We want to find the pressure at which Sc2TaNbSe6 (R3) has a volume per atom of 21.21 Å³, give or take 0.03 Å³. To get there, we run PET-OMAD-S in UPET 0.3.1. The runs are limited to 0, 0.5, 1 and 2 GPa, with nothing in between.

Starting at 0 GPa, we get 21.55 Å³. We know that pressure lowers the volume per atom. With the current value too high, the sensible next step is 0.5 GPa, and that gives 21.38 Å³. If you draw a straight line through the last two points, it reaches the target near 1.00 GPa. So we go to 1 GPa, the closest available, and get 21.21 Å³. So we're within the tolerance, and that ends the search.